For GaAs (zinc blende), the aim was to find the pressure at which the minimum direct gap came to 0.229 eV, to within 0.030 eV. This was done by calculations with PBE+D3, using CP2K. No settings other than 0, 1.5, 3 and 6 GPa could be used for the runs.

The first run, at 3 GPa, gave 0.536 eV.
As the result lay above the target and the direction was not yet known, a second run was made at 0 GPa. This gave 0.229 eV.
With this value inside the tolerance, the search was complete after two runs.